**The strain normal to the plane of SiGe2SnO8 (C2/m) as a function of biaxial strain in the (001) plane**

At which biaxial strain in the (001) plane does the strain normal to the plane of SiGe2SnO8 (C2/m) come to −2.65 %, to within 0.30 %? This question is addressed through rigid-ion Morse calculations carried out in LAMMPS. Only the settings -3, -1.5, +1.5 and +3 % are open to calculation in the present work.

The initial run was made at +1.5 % and produced −1.31 %. The value obtained so far is too high. Since a crystal that is stretched in a plane usually gets thinner across it, the next run was made at +3 %, which gives −2.61 %. The search is therefore complete, having required two runs in total.